The aim is to determine the biaxial strain in the (001) plane at which the density of SrTl2PbI6 (C2/m) reaches 5.76 g/cm³ to within 0.02 g/cm³. The question is addressed through calculations with PET-MAD-S 1.6 in UPET. Runs were possible at -4.5, -3, -1.5 and 0 % only, and the discussion below is confined to these settings.

The first calculation, at 0 %, gives 5.66 g/cm³. At -3 %, the calculation gives 5.88 g/cm³. This setting was selected because the preceding value was too low and because stretching a crystal usually lowers its density. A linear estimate based on the last two runs places the target near -1.4 %. The closest setting that can be used is -1.5 %, and there the result is 5.77 g/cm³. This is sufficiently close to the target value of 5.76 g/cm³, and the search ends here.